### Finding the biaxial strain in the (001) plane that gives Si2GeO6 (C2) a chosen volume per atom

This section looks for the biaxial strain in the (001) plane that gives Si2GeO6 (C2) a volume per atom of 14.27 Å³, allowing a tolerance of 0.04 Å³. The calculations were carried out with rigid-ion Morse in LAMMPS. For this part of the report, the only settings that could be modelled were 0, +1, +2 and +3 %.

A first run was made at 0 %, and the result is 13.74 Å³.

It is known that stretching a crystal usually gives it more volume. As the result up to this point was too low, this pointed towards +1 %, which gave 14.00 Å³.

The last two runs, joined by a straight line, point to about +2.0 %. At +2 %, the closest setting to that, the value is 14.27 Å³.

As this falls within the tolerance, no further runs were needed.